# A search over pressure for a chosen elastic constant C44 of CsCl (CsCl type)

To find the pressure at which CsCl (CsCl type) had an elastic constant C44 of 24.0 GPa, within 1.0 GPa, a series of PBEsol calculations was run in VASP. Runs were possible at 0, 1.5, 3, 4.5 and 6 GPa and at no intermediate or further settings.

The first run, at 0 GPa, gave 9.2 GPa.

Since the first run was at the limit of the range and gave too low a value, every remaining candidate lay on one side of it. The following run used 1.5 GPa and returned 14.4 GPa.

A straight line through the last two runs reached the target at about 4.3 GPa. The nearest available setting was 4.5 GPa, which gave 24.1 GPa.

The search was therefore finished, having reached 24.0 GPa within the tolerance.